Calculations with r2SCAN in the unnamed plane-wave code are used to identify which of 11 crystals that contain boron has an effective hole mass of 0.36 mₑ, to within 0.02 mₑ. They are done one candidate at a time. The following table gives the band gap of the candidates, as obtained in earlier calculations.

| candidate | structure | band gap (eV) |
|---|---|---|
| ScIn2BN4 | P3m1 | 0.9 |
| AlB2SbAsP | Cm | 0.6 |
| GaAg2BSe3S | P1 | 1.6 |
| Ga2BP3 | Cmc2_1 | 1.4 |
| BN | zinc blende | 5.0 |
| Al3BAsP3 | Pmm2 | 1.1 |
| GaBP2 | Pmc2_1 | 0.5 |
| Al3B2AsP4 | R3m | 0.8 |
| ScGa2BN4 | P3m1 | 2.5 |
| GaB2SbAs2 | P3m1 | 0.5 |
| InBSbP | R3m | 0.7 |

Since earlier results for crystals that contain boron show that a larger band gap mostly comes with a larger effective hole mass, the candidates are chosen with this in mind. We begin with GaB2SbAs2, which gives 0.18 mₑ. The result falls short of the target. The next candidate therefore has a larger band gap: GaAg2BSe3S (1.6 eV), which gives 0.76 mₑ. A straight line through the last two results puts the target at a band gap of about 0.8 eV. Of the remaining candidates, Al3B2AsP4 comes nearest (0.8 eV), and it gives 0.36 mₑ. This agrees with the target of 0.36 mₑ within the tolerance, which identifies the crystal sought after three runs.